## Selection of a crystal by transverse speed of sound from crystals that contain carbon

Among 12 crystals that contain carbon, one with a transverse speed of sound of 2.870 km/s, within 0.100 km/s, is sought. The transverse speed of sound is calculated for one candidate after another with PET-OMat-S in UPET.

The mean atomic mass of each candidate is already known and is listed below.

```
candidate  structure  mean atomic mass (u)
CdCoC2O6         R-3                  29.1
HfVSiC        P4/mmm                  67.4
TiTaWC3         C2/m                  74.8
NbV3W2C3          R3                  72.2
La6In2CN       Fm-3m                 108.9
Ta6CN2         P-31c                 125.1
ZrSiC2           R3m                  35.8
ZrWC            P3m1                  95.7
Ta2NbC3        P-62m                  81.8
HfWC            P3m1                 124.8
ScNbC2          R-3m                  40.5
VSi4C5           R3m                  22.3
```

For crystals that contain carbon, a higher mean atomic mass has mostly been found together with a lower transverse speed of sound. The next candidate is chosen on this basis.

For TiTaWC3, taken first, the transverse speed of sound is found to be 3.898 km/s. This is too high, so a crystal with a higher mean atomic mass is taken next: La6In2CN, with 108.9 u. It gives 2.499 km/s. Linear estimation from the last two results gives a mean atomic mass of about 99.9 u. The nearest remaining candidate, ZrWC (95.7 u), is calculated and gives 2.859 km/s. For ZrWC, the result of 2.859 km/s meets the target of 2.870 km/s. The search required three runs.